## Screening crystals of space group Cmmm that contain oxygen by density of states near the Fermi level

Which of these 10 crystals of space group Cmmm that contain oxygen reaches a density of states near the Fermi level of 0.458 states/eV per atom, within 0.010 states/eV per atom? We find out by running LDA in GPAW on one candidate after another. For the structures, we relied on a prior relaxation with PBE. We start from the known mean atomic mass of each candidate:

```
candidate  mean atomic mass (u)
NbRuO4                       43
TaIrO4                       73
VCoO4                        29
TiIrO4                       51
TaNbO4                       56
TiWO4                        49
NbWO4                        57
TaRuO4                       58
NbSO                         47
TaWO4                        71
```

Among crystals of space group Cmmm that contain oxygen, a higher mean atomic mass mostly goes with a lower density of states near the Fermi level, according to earlier results. That helps us pick the next candidate.

1. The first candidate, NbSO, comes out at 0.554 states/eV per atom.
2. Too high, so we move to a higher mean atomic mass and try NbWO4 (57 u), which gives 0.493 states/eV per atom.
3. The last two results, joined by a straight line, suggest a mean atomic mass of about 63 u. Nearest among the rest is TaRuO4 with 58 u, and it comes out at 0.653 states/eV per atom.
4. The rule of thumb fails for TaRuO4, whose result moves away from the target. The mean atomic mass is not everything, so the search goes on. Since the result is above the target, we pick TaIrO4, with a higher mean atomic mass of 73 u. Result: 0.267 states/eV per atom.
5. Going by a straight line through the last two points, a mean atomic mass of about 66 u should hit the target. The nearest candidate left is TaWO4 (71 u), giving 0.460 states/eV per atom.

So TaWO4 is our crystal, at 0.460 states/eV per atom, found after five runs.